For 14 crystals that contain sulfur, the question is which one has a bulk modulus of 40.43 GPa, give or take 1.00 GPa. The bulk modulus of each candidate is calculated in turn with rVV10 in the unnamed code.

Earlier calculations give the volume per atom for every candidate, as listed here.

\begin{tabular}{lr}
\hline
candidate & volume per atom (Å³) \\
\hline
PtSnS4 (P2/m) & 21.30 \\
W3MoS8 (P-6m2) & 18.59 \\
PtSn3S8 (P-3m1) & 22.40 \\
GeS (R3m) & 21.86 \\
Pt2SeSO2 (Pm) & 15.34 \\
SnSeS (Cm) & 25.34 \\
Pb4TeSeS2 (Pm) & 30.93 \\
NbVS4 (P-6m2) & 19.10 \\
GaS (R3m) & 22.34 \\
PbSb2Te2S2 (R-3m) & 30.00 \\
Ge4Te3S (Pm) & 27.99 \\
HgGeS (P3m1) & 26.46 \\
Ga2CoS4 (P-3m1) & 19.68 \\
GeSeS (P2/m) & 22.12 \\
\hline
\end{tabular}

Earlier results for crystals that contain sulfur show that those with a larger volume per atom mostly have a lower bulk modulus. This guides the choice of candidates.

Starting with Ge4Te3S, the calculation gives 33.36 GPa.

Too low. The search turns to SnSeS, whose volume per atom of 25.34 Å³ is smaller, and finds 35.13 GPa.

A linear estimate from the last two results gives a volume per atom of about 17.40 Å³. With 18.59 Å³, W3MoS8 is the closest of the remaining crystals, and it yields 59.41 GPa.

Drawing a straight line through the last two points, the target lies near a volume per atom of 23.87 Å³. The closest candidate left is PtSn3S8, at 22.40 Å³, with a result of 40.58 GPa.

This is the crystal that was looked for, so the search ends here.